Calculations with PET-MAD-S 1.6, run in UPET 0.3.1, were used to find the share of As replaced by P that brings the density of CaAgAs (P-62m) to 4.97 g/cm³, allowing a deviation of 0.04 g/cm³. Calculations for this entry are available only at 0, 33.3, 66.7 and 100 %.

A first calculation at 0 % returns 5.79 g/cm³. Too high at the extreme setting, so the next run moves inward. At 66.7 % the result is 5.25 g/cm³. The direction is right but the distance too short. At 100 %, further along, the value comes out at 4.96 g/cm³. This meets the target of 4.97 g/cm³ within the tolerance, and the search is complete. Between the runs, the value should pass through exactly 4.97 g/cm³ at about 98.9 %.